Which of 9 crystals that contain oxygen has a band gap of 3.545 eV, to within 0.090 eV? Candidates are calculated one after another with LDA in ABINIT. All structures used here were previously relaxed with r2SCAN. The following table lists the candidates together with their mean atomic mass, which is already known.

<table>
<tr><th>candidate</th><th>structure</th><th>mean atomic mass (u)</th></tr>
<tr><td>Ba2ScTaO6</td><td>Pmm2</td><td>59.7</td></tr>
<tr><td>ZrO2</td><td>P2_1/c</td><td>41.1</td></tr>
<tr><td>MgSnO3</td><td>R-3</td><td>38.2</td></tr>
<tr><td>ZrO2</td><td>I4_1/amd</td><td>41.1</td></tr>
<tr><td>SiGeO4</td><td>P321</td><td>27.5</td></tr>
<tr><td>SrSnO3</td><td>Imma</td><td>50.9</td></tr>
<tr><td>YTaO4</td><td>Cmmm</td><td>55.6</td></tr>
<tr><td>NaCNO</td><td>R3m</td><td>16.3</td></tr>
<tr><td>K3LiO2</td><td>Pn-3m</td><td>26.0</td></tr>
</table>

For crystals that contain oxygen, previous results show a tendency for the band gap to be smaller where the mean atomic mass is higher. This is used to guide the search.

Calculated first, SrSnO3 gives a band gap of 1.742 eV. With the value too low, SiGeO4 is chosen next for its lower mean atomic mass of 27.5 u. The calculation returns 3.809 eV. That is too high, so the next candidate has a higher mean atomic mass: ZrO2 (P2_1/c), at 41.1 u. It gives 3.550 eV. This lies within the tolerance around the target of 3.545 eV, so this crystal is the one sought. The search required three runs.